# Which share of Ge replaced by Si yields the wanted volume per atom in Ge3Sn (P3m1)

Which share of Ge replaced by Si gives Ge3Sn (P3m1) a volume per atom of 25.684 Å³? A deviation of up to 0.100 Å³ is accepted. The volume per atom is calculated with GFN1-xTB in tblite 0.8.0. The choice of setting is limited to 0, 33.3, 55.6 and 100 %.

A first calculation at 0 % gives 26.140 Å³. The result is too high, and the first run sat at the edge of the range. So only one direction is left. Running 55.6 % gives 25.285 Å³.

By a linear estimate, the target lies at about 30 %. The closest available setting is 33.3 %, and it gives 25.623 Å³. The target is 25.684 Å³, and this result lies within the tolerance. We stop here.